Selection from crystals that contain phosphorus by minimum direct gap

Target: a minimum direct gap of 1.46 eV within 0.06 eV, among 9 crystals that contain phosphorus. Each candidate was calculated individually with HSE06+D4 using the unnamed plane-wave code. The structures used in these calculations had previously been relaxed with PBEsol.

The following table lists the known mean atomic mass of each candidate.

| candidate | structure | mean atomic mass (u) |
|---|---|---|
| Ga3As2P | Imm2 | 65.0 |
| Ga2In2AsP3 | Cm | 67.1 |
| Cu3PSe2S2 | C2 | 55.5 |
| GaAlP2 | P3m1 | 39.7 |
| GaIn2As2P | Cm | 80.0 |
| Al2In4Sb3P3 | Cm | 81.0 |
| Al3As2P | Imm2 | 43.6 |
| Al2In4As3P3 | Cm | 69.2 |
| Ga4SbP3 | R3m | 61.7 |

Within crystals that contain phosphorus, earlier results link a higher mean atomic mass to a smaller minimum direct gap in most cases. The candidates were chosen on this basis. For Al2In4Sb3P3, the first candidate, the calculated minimum direct gap is 0.81 eV. To raise the result, a candidate with a lower mean atomic mass was selected: Ga2In2AsP3, with 67.1 u. It gives 1.49 eV. With this result within the tolerance, the search is complete. It required two runs.